Question: which of 8 crystals that contain silicon reaches a minimum direct gap of 8.5 eV, within 0.2 eV? I answer it one calculation at a time, with G0W0@PBEsol in VASP 6.6.1. I relaxed all crystal structures with r2SCAN before these calculations. Known mean atomic mass for all candidates:

```json
[
  {"candidate": "ZnCu2SiSeS3 (Cm)", "mean atomic mass (u)": 49.5},
  {"candidate": "ZrSiO4 (Cmmm)", "mean atomic mass (u)": 30.6},
  {"candidate": "AgSiBO4 (I-4)", "mean atomic mass (u)": 30.1},
  {"candidate": "CaCu2SiSeS3 (Cm)", "mean atomic mass (u)": 46.3},
  {"candidate": "HfSi2O6 (C2)", "mean atomic mass (u)": 36.7},
  {"candidate": "ZrSi3Ge2N8 (Cc)", "mean atomic mass (u)": 30.9},
  {"candidate": "SiO2 (rutile)", "mean atomic mass (u)": 20.0},
  {"candidate": "InCuSi2O6 (R3)", "mean atomic mass (u)": 33.1}
]
```

For crystals that contain silicon, I know from earlier results that the minimum direct gap is mostly smaller when the mean atomic mass is higher. I pick candidates accordingly.

HfSi2O6 comes first. It gives 7.8 eV. Too low a result was obtained, and the next candidate, InCuSi2O6, was picked for its lower mean atomic mass of 33.1 u. Its result is 2.1 eV. Against expectation, InCuSi2O6 ends up further from the target. Other things besides the mean atomic mass matter. I carry on. To raise the result, we selected a crystal with a lower mean atomic mass: SiO2, at 20.0 u. Its calculation yields 8.5 eV. This crystal meets the target. Done after three runs.